The aim was to find the share of Hf replaced by Zr for which HfC (rock salt) has a mean nearest-neighbour distance of 2.3299 Å, to a tolerance of 0.0020 Å. Calculations were carried out with r2SCAN in the unnamed code. Runs are available at 0, 25, 50, 75 and 100 % and at no other settings.

The first calculation, at 100 %, gave 2.3557 Å. An extreme setting was used for the first run, and its value exceeded the target. The remaining candidates therefore all lay to one side of it. Moving to 75 % gave 2.3468 Å. The last two results, joined by a straight line, point to about 28 %. A calculation at the nearest available setting, 25 %, gave 2.3291 Å. With this value inside the tolerance, the search was concluded.

The table below lists all runs described above in the order in which they were carried out.

```json
[
  {"share replaced (%)": 100, "mean nearest-neighbour distance (Å)": 2.3557},
  {"share replaced (%)": 75, "mean nearest-neighbour distance (Å)": 2.3468},
  {"share replaced (%)": 25, "mean nearest-neighbour distance (Å)": 2.3291}
]
```